# Finding the right biaxial strain in the (0001) plane for a chosen density of states near the Fermi level in Mn3Fe2Pt (P-3m1)

At which biaxial strain in the (0001) plane does the density of states near the Fermi level of Mn3Fe2Pt (P-3m1) reach 1.080 states/eV per atom, give or take 0.009 states/eV per atom? Calculations with LDA in VASP can answer that. The crystal structures were relaxed beforehand with PBEsol, a different method from the one used for these values. Results can be obtained for -3.6, -2.4, -1.2 and 0 % and nothing in between.

A first calculation at 0 % yields 0.993 states/eV per atom. The opening run sat at one end of the range of settings, and its value was too low. With only one direction left to explore, we move to -2.4 %, which produces 1.085 states/eV per atom. This meets the target of 1.080 states/eV per atom within the tolerance, so no further runs are needed. In all, the search took two runs.